At which share of Y replaced by Sc does the lattice parameter a of YS (rock salt) reach 5.41 Å, within 0.02 Å? Calculations with PBEsol in VASP should answer this. Calculations can be done at 0, 25, 50, 75 and 100 % and at no other setting.

A first run at 75 % comes out at 5.25 Å. That falls short of the target. A second run at 100 % should show the direction, and it gives 5.15 Å.

Going by a straight line through the last two results, the target should be near 35 %. At 25 %, the nearest setting, we get 5.40 Å. That is within the tolerance, so the search stops here.